## The share of Ca replaced by Sr that brings CaS (rock salt) to a chosen mean nearest-neighbour distance

The mean nearest-neighbour distance of CaS (rock salt) should come to 2.882 Å, within 0.009 Å. The question is which share of Ca replaced by Sr achieves this, and PET-OMAD-S calculations in UPET settle it. The calculations could be run only at 0, 25, 50, 75 and 100 %.

A first run at 25 % returns 2.864 Å.

This falls short of the target. With only one run, the right direction is unknown. A second run at 50 % gives 2.907 Å. Here the search comes up empty. The target of 2.882 Å falls between the results of the neighbouring settings 25 % and 50 %. Neither one is close enough. 25 % comes nearest, with 2.864 Å. Interpolating in a straight line suggests the target would be reached at about 35 %.